The aim of this search is a surface energy of 0.39 J/m² within 0.05 J/m² among 13 films with (11-20) faces. The surface energy of each candidate was calculated individually with MACE-MPA-0 in MACE. The table below gives the mean nearest-neighbour distance of every candidate, taken from earlier calculations.

| candidate | crystal structure | film | mean nearest-neighbour distance (Å) |
|---|---|---|---|
| Al3In2As5(11-20) | R3m | 6.2 Å | 2.50 |
| AlBSb2(11-20) | R3m | 4.0 Å | 2.31 |
| MgTiO3(11-20) | R-3 | 5.1 Å | 1.90 |
| CdPbTe2(11-20) | R-3m | 4.4 Å | 2.92 |
| MoC(11-20) | WC type | 5.8 Å | 2.10 |
| MgAlInO4(11-20) | R3m | 6.6 Å | 1.92 |
| AlGaO3(11-20) | R-3 | 7.4 Å | 1.85 |
| MgPtO2(11-20) | R-3m | 7.4 Å | 1.96 |
| MgSiO3(11-20) | R-3 | 4.8 Å | 1.78 |
| WO3(11-20) | P6/mmm | 8.6 Å | 1.92 |
| Rb4PdPtC4(11-20) | P-3m1 | 10.7 Å | 2.10 |
| Ga2PN(11-20) | P3m1 | 5.3 Å | 2.02 |
| LaCuAg(11-20) | P-6m2 | 4.6 Å | 2.83 |

In earlier results for films with (11-20) faces, the ones whose mean nearest-neighbour distance is larger mostly have a surface energy that is lower. This trend, which I apply only within films with (11-20) faces, guided the choice.

The first candidate is MgTiO3(11-20), whose surface energy comes out as 1.11 J/m². The value is above the target. Moving to a larger mean nearest-neighbour distance, I calculated AlBSb2(11-20), whose mean nearest-neighbour distance is 2.31 Å, and found 0.39 J/m². That is within the tolerance of the target, and I stopped the search at this crystal.